Problem: at which biaxial strain in the (001) plane does the Debye temperature of GaB2PN2 (I-4m2) reach 919.14 K, within 4.00 K? Calculations with PBEsol in Quantum ESPRESSO 7.5 answer this. The calculations are restricted to the settings 0, +1.2, +2.4 and +3.6 %.

At +1.2 %, the first run yields 936.38 K. The value lies above the target. With only one run, the direction is unknown, so 0 % is tried next. It yields 949.48 K. A straight line through the last two runs reaches the target at about +2.8 %. The nearest available setting is +2.4 %, which gives 916.62 K. The tolerance is met, so no further run is needed.

All runs are summarised below, in the order of execution.

```
strain (%)  elastic Debye temperature (K)
1.2                                936.38
0                                  949.48
2.4                                916.62
```